Using GPAW with LDA, we go through 13 crystals of space group P3m1 that contain selenium, one at a time, to find a maximum atomic spin moment of 0.846 μB within 0.040 μB. The crystal structures were relaxed beforehand with PBE+D3(BJ).

Here is the density of states near the Fermi level of each candidate, as found in earlier calculations.

| candidate | DOS within 0.2 eV of the Fermi level (states/eV per atom) |
|---|---|
| HfTaVSe6 | 0.51 |
| NbReSe3S | 0.77 |
| ReWSe3S | 0.61 |
| VSnSe4 | 0.44 |
| VWSe3S | 0.43 |
| VSnSe2S2 | 0.41 |
| HfVSe3S | 0.39 |
| ZrHfVSe6 | 0.34 |
| V2TeSeS2 | 0.97 |
| ZrVSe2S2 | 0.39 |
| TaReTeSe3 | 0.86 |
| TiReSe3S | 0.68 |
| VMoSeS3 | 0.53 |

We let earlier results for crystals of space group P3m1 that contain selenium guide the choice. In those, the ones with a higher density of states near the Fermi level mostly have a smaller maximum atomic spin moment.

First up is V2TeSeS2. Its maximum atomic spin moment is 0.000 μB. Since the result is below the target, we pick a crystal with a lower density of states near the Fermi level, namely ReWSe3S (0.61 states/eV per atom). It gives 0.000 μB. We need to go up, so we try a lower density of states near the Fermi level: ZrHfVSe6 at 0.34 states/eV per atom, which gives 1.122 μB. From a straight line through the last two points, the target should sit at a density of states near the Fermi level of about 0.41 states/eV per atom. VSnSe2S2, at 0.41 states/eV per atom, is the closest one left and gives 1.063 μB. That is too high, so the next candidate should have a higher density of states near the Fermi level: HfTaVSe6, with 0.51 states/eV per atom. It gives 0.837 μB. This is close enough, so the search ends with this crystal after five runs.